**Finding the biaxial strain in the (11-20) plane that gives BP (wurtzite) the wanted density**

We want to find the biaxial strain in the (11-20) plane at which BP (wurtzite) has a density of 3.197 g/cm³, within 0.010 g/cm³. The runs are done with rSCAN in VASP. Keep in mind that calculations are available only at -3.6, -2.4, -1.2 and 0 %, so the answer has to be one of these settings.

Starting at -1.2 %, we find 3.059 g/cm³. So far the result is too low. Recall that stretching a crystal usually lowers its density. Following that, we try -3.6 % next and obtain 3.194 g/cm³. The result lies within the tolerance, and we are done.